Exercise: find the pressure for which the lattice parameter b of Al4GaBN6 (Cm) equals 3.0493 Å to within 0.0020 Å. We use PBE, as implemented in VASP. The allowed settings are 0, 3, 6 and 9 GPa, and no others.

The first run is at 0 GPa. It gives 3.0658 Å.

Physics helps here: pressure usually shortens the lattice parameters. The current value is too high. So we move to 6 GPa. Its result is 3.0345 Å.

A straight line through the last two runs reaches the target at about 3.2 GPa. The nearest available setting is 3 GPa. It gives 3.0496 Å.

That is close enough to 3.0493 Å. No further run is needed.